## Matching the minimum optical phonon frequency of LiIn2Ru (Heusler) to a target by changing the biaxial strain in the (110) plane

At which biaxial strain in the (110) plane does the minimum optical phonon frequency of LiIn2Ru (Heusler) reach 108.77 cm⁻¹, within 4.00 cm⁻¹? We answer this with PBEsol calculations in the unnamed plane-wave code. Calculations can be done at 0, +1.5, +3 and +4.5 % only.

A first calculation at 0 % yields 147.10 cm⁻¹. The first run used a setting at one end of the range. Its result was too high. Only settings on one side remain, so the next run uses +1.5 %. It gives 136.17 cm⁻¹. A straight line through the last two runs reaches the target at about +5.3 %. The nearest available setting is +4.5 %. It gives 96.72 cm⁻¹. A linear estimate from the last two runs puts the target near +3.6 %. We run at +3 %, the closest setting, and get 117.12 cm⁻¹. No available setting meets the target. The results for the neighbouring settings +3 % and +4.5 % bracket 108.77 cm⁻¹, but both lie outside the tolerance. +3 % comes closest, at 117.12 cm⁻¹. Between the two, a straight line gives about +3.6 %.

Runs, in the order they were made:

\begin{tabular}{lr}
\hline
strain (\%) & min. optical phonon at Γ (cm⁻¹) \\
\hline
0 & 147.10 \\
1.5 & 136.17 \\
4.5 & 96.72 \\
3 & 117.12 \\
\hline
\end{tabular}